Identifying a crystal among crystals that contain titanium with a required minimum direct gap

Among 8 crystals that contain titanium, a crystal with a minimum direct gap of 2.541 eV, within 0.030 eV, is sought. The candidates are calculated individually with LDA+U in Quantum ESPRESSO. The geometries were not optimised in these runs but taken from relaxations performed with PBE.

For all candidates, the mean atomic mass is available in advance, as follows.

```
candidate	structure	mean atomic mass (u)
MgTiO3	I4/mcm	24.03
ZrHfTi2S8	Cmm2	51.83
KLaTi2O6	Amm2	36.97
Ba3Ti2SnO9	Amm2	51.36
ZrHfTi2O8	Cmm2	41.12
Ti2SnPb3O9	Pm	65.34
TiSi2O6	C2	22.23
BaSrZrTiO6	Pmmm	46.00
```

For crystals that contain titanium, previous results indicate that the minimum direct gap is mostly smaller where the mean atomic mass is higher. The choice of candidates is guided accordingly.

KLaTi2O6 is calculated first. Its minimum direct gap is 2.779 eV.

The result is too high, so a crystal with a higher mean atomic mass is taken next: ZrHfTi2O8, with a mean atomic mass of 41.12 u. It gives 2.518 eV.

With this result inside the tolerance, the crystal is identified and the search stops.